We searched 15 films with (010) faces that contain phosphorus for an ionisation energy of 5.152 eV within 0.020 eV, running PBE in VASP on one candidate at a time. Earlier calculations had given the mean nearest-neighbour distance for every candidate, as listed below.

```
candidate       crystal structure                     film  mean nearest-neighbour distance (Å)
Al4AsP3(010)                   Cm                    7.9 Å                                2.361
GaIn2AsP2(010)               Imm2                    4.2 Å                                2.457
AlIn2SbP2(010)               Imm2                    8.6 Å                                2.542
AlGaTlP3(010)                Imm2                    4.0 Å                                2.357
Al2InP3(010)                 Imm2                   12.0 Å                                2.392
AlGa2AsPN(010)                  –   7 Å, As at the surface                                2.059
AlGa2AsP2(010)                  –  12 Å, As at the surface                                2.375
In3AsPN(010)                   Cm                    8.1 Å                                2.300
AlIn4SbP4(010)                 Cm                    8.4 Å                                2.513
Al6SbAs4P(010)                 Cm                    6.1 Å                                2.453
Al2AsP(010)                    Cm                   11.9 Å                                2.387
Al4SbAsP2(010)                 Cm                   10.1 Å                                2.412
Al3SbAsP(010)                Imm2                    8.2 Å                                2.454
AlGa5P6(010)                   Cm                   17.5 Å                                2.369
RuP4(010)                     P-1                   13.2 Å                                2.233
```

Earlier results for films with (010) faces that contain phosphorus showed that those with a larger mean nearest-neighbour distance mostly had a lower ionisation energy, and this guided the choice.

1. For the first candidate, In3AsPN(010), the ionisation energy came out as 5.119 eV.
2. The value fell short of the target, so we moved to a smaller mean nearest-neighbour distance and took RuP4(010) (2.233 Å), which gave 5.160 eV.

The target of 5.152 eV was met by RuP4(010), which gave 5.160 eV.